The task is to find, among 14 crystals of space group Fm-3m, one whose formation energy is -2.793 eV/atom, within 0.100 eV/atom. Candidates are calculated one after another with PBEsol in VASP. From earlier calculations, the mean nearest-neighbour distance of each candidate is already known:

\begin{tabular}{lr}
\hline
candidate & mean nearest-neighbour distance (Å) \\
\hline
Rb2MnAgF6 & 2.202 \\
Sr2TiMnO6 & 2.058 \\
K2CuBiI6 & 3.062 \\
K3MoBr6 & 2.885 \\
Sr2HfSiO6 & 2.016 \\
Rb2HgWF6 & 2.350 \\
MgMn6InC2 & 2.084 \\
Ir7Sb & 2.750 \\
Sr2HfCrO6 & 2.089 \\
Fe3W & 2.495 \\
Au7Pd & 2.865 \\
Ba2ZrSnO6 & 2.244 \\
Rb2CuPbBr6 & 2.836 \\
SrMn2PbO6 & 2.061 \\
\hline
\end{tabular}

Earlier results for crystals of space group Fm-3m show that those with a larger mean nearest-neighbour distance mostly have a higher formation energy. We use this to guide the choice. First up is Rb2HgWF6, which gives -2.154 eV/atom. The value is above the target. A smaller mean nearest-neighbour distance is therefore sought, and Rb2MnAgF6 (2.202 Å) is calculated next, giving -2.335 eV/atom. The last value is too high. A smaller mean nearest-neighbour distance points to SrMn2PbO6, at 2.061 Å, which gives -1.920 eV/atom. Contrary to the rule of thumb, SrMn2PbO6 takes us further from the target. The mean nearest-neighbour distance is clearly not the only factor, and we continue. To lower the result, the search moves to a smaller mean nearest-neighbour distance, choosing Sr2HfSiO6 (2.016 Å). Its result is -3.273 eV/atom. That's too low, so next is a crystal with a larger mean nearest-neighbour distance: Sr2TiMnO6, at 2.058 Å. It gives -2.857 eV/atom. The result is close enough to -2.793 eV/atom, so we have found the crystal we were after.